The target is a mean nearest-neighbour distance of 2.5508 Å for BaAlGeF (P4/nmm), to within 0.0020 Å. The setting varied is thickness of a film with (101) faces, and each run uses PBEsol in the unnamed code. Of all possible settings, only 3.9, 7.7, 11.6 and 15.5 Å are covered by calculations.

The first run, at 11.6 Å, gives 2.5373 Å. Too low, and with only one point the trend is unknown. A run at 15.5 Å gives 2.5494 Å. The search is complete after two runs, since the result lies within the tolerance.